The aim is a crystal with a minimum direct gap of 3.01 eV, within 0.10 eV, chosen from 10 crystals of three elements. Candidates are calculated one by one with AM05 in ABINIT. For the structures I relied on a prior relaxation with PBE, a separate method from the one behind these numbers.

I already know the mean atomic mass of all candidates. Here it is:

```
candidate         structure  mean atomic mass (u)
SnTeO4                 Cmmm                    52
ZrGeO3     cubic perovskite                    42
SiGeO4                  I-4                    27
Pb2SeS                  R3m                   131
AlPO4                   I-4                    20
KNbO3                  Amm2                    36
LuNbO4                P-4m2                    55
MgZn3S4                Pmm2                    44
LaNbO4                P-4m2                    49
Ga3AlN4                  Cm                    37
```

I rely on a pattern seen earlier for crystals of three elements: those with a higher mean atomic mass mostly show a smaller minimum direct gap.

To begin, I calculate SnTeO4 and obtain a minimum direct gap of 1.66 eV. Too low, then. I move to SiGeO4, whose mean atomic mass is lower at 27 u, and get 4.71 eV. A linear estimate from the last two runs gives a mean atomic mass of about 41 u. The closest candidate still available is ZrGeO3, at 42 u, and it comes out at 1.82 eV. A straight line through the last two results puts the target at a mean atomic mass of about 36 u. Of the crystals left, KNbO3 comes nearest, at 36 u, and it gives 3.04 eV. That is within the tolerance, so this is the crystal I was looking for.